For AlB2SbP2 (P3m1), the lattice parameter a is to be brought to 6.34 Å, within 0.01 Å, by varying the share of P replaced by As. Calculations with PET-OMAD-S in UPET supply the values. The accessible settings are limited to 0, 25, 50, 75 and 100 %.

Starting at 50 %, the calculation returns 6.29 Å. This is too low, and one run does not show which direction to take. A second run at 100 % gives 6.39 Å.

The last two runs, joined by a straight line, meet the target near 75 %. Of the available settings, 75 % is closest. It gives 6.34 Å. The target is reached at 75 %, which gives 6.34 Å.

The following table summarises each run in turn, from first to last.

| share replaced (%) | a (Å) |
|---|---|
| 50 | 6.29 |
| 100 | 6.39 |
| 75 | 6.34 |